Density of ZnHg3TeSe2S (Pm) as a function of biaxial strain in the (001) plane

At which biaxial strain in the (001) plane does ZnHg3TeSe2S (Pm) reach a density of 7.707 g/cm³, to within 0.020 g/cm³? This is settled by Stillinger-Weber calculations run in LAMMPS 22 Jul 2025. Available settings for the runs: -2, -1, 0, +1 and +2 %, and no others.

A first run is made at 0 % and gives 7.538 g/cm³. Because stretching a crystal usually lowers its density, a value that is too low means stepping toward -2 %. Result: 7.707 g/cm³. That is within tolerance, so the search stops here.